A worked example: biaxial strain in its plane and the ionisation energy of WTeSe (single layer)

Our question: at what biaxial strain in its plane does the ionisation energy of WTeSe (single layer) reach 4.717 eV, within 0.009 eV? We answer it with WC calculations in GPAW. Before these calculations, each structure was relaxed with r2SCAN. The answer must come from the settings we can actually run. Those are -2.4, -1.2, 0, +1.2 and +2.4 %, and only those.

The first run is at +1.2 %. It gives 4.848 eV. The result lies above the target. One run gives no direction, so we test +2.4 %. That gives 4.909 eV. A linear estimate gives about -1.4 %. We pick -1.2 %, the closest available setting. The run gives 4.739 eV. The value improved but has not reached the target. We push on to -2.4 %. This gives 4.693 eV. The search ends without a match. Settings -2.4 % and -1.2 % are neighbours, and the target of 4.717 eV falls between their results. Neither result is close enough. The nearer one is -1.2 %, at 4.739 eV. Drawing a straight line between them, we would expect the target at about -1.8 %.